A target ionisation energy among films that contain tellurium

Using SCAN in VASP, we calculate the ionisation energy of 10 films that contain tellurium one at a time until one comes to 5.525 eV, within 0.050 eV. Note for reference: the atomic positions and cells were relaxed with PBEsol before these calculations were run. From earlier calculations, the candidates have these values of band gap:

```json
[
  {"candidate": "SnTe(001)", "crystal structure": "rock salt", "film": "6.3 Å", "band gap (eV)": 0.43},
  {"candidate": "Sn2Pb3Te3Se2(010)", "crystal structure": "Imm2", "film": "12.5 Å", "band gap (eV)": 0.64},
  {"candidate": "Ga2Cu2Te3S(110)", "crystal structure": "–", "film": "8 Å, S at the surface", "band gap (eV)": 1.10},
  {"candidate": "Sn2TeS(11-20)", "crystal structure": "R-3m", "film": "8.5 Å", "band gap (eV)": 0.79},
  {"candidate": "SnPbTeSe(11-20)", "crystal structure": "R3m", "film": "8.8 Å", "band gap (eV)": 0.91},
  {"candidate": "CdTe(11-20)", "crystal structure": "wurtzite", "film": "13.8 Å", "band gap (eV)": 1.69},
  {"candidate": "TaAlTeO3(001)", "crystal structure": "–", "film": "10 Å, Te at the surface", "band gap (eV)": 0.23},
  {"candidate": "Ge3TeSeS(010)", "crystal structure": "Cm", "film": "7.9 Å", "band gap (eV)": 0.87},
  {"candidate": "ZnTe(110)", "crystal structure": "zinc blende", "film": "10.7 Å", "band gap (eV)": 2.03},
  {"candidate": "GeSn2Te2Se(11-20)", "crystal structure": "P3m1", "film": "8.5 Å", "band gap (eV)": 0.65}
]
```

Earlier results for films that contain tellurium show that those with a larger band gap mostly have a higher ionisation energy. This guides the choice of the next candidate.

For the first candidate, GeSn2Te2Se(11-20), the calculation gives 4.684 eV.

Since this falls short, we choose a candidate with a larger band gap, namely CdTe(11-20) (1.69 eV). Its result is 5.531 eV.

That matches 5.525 eV within the tolerance, so this crystal is the one sought, found after two runs.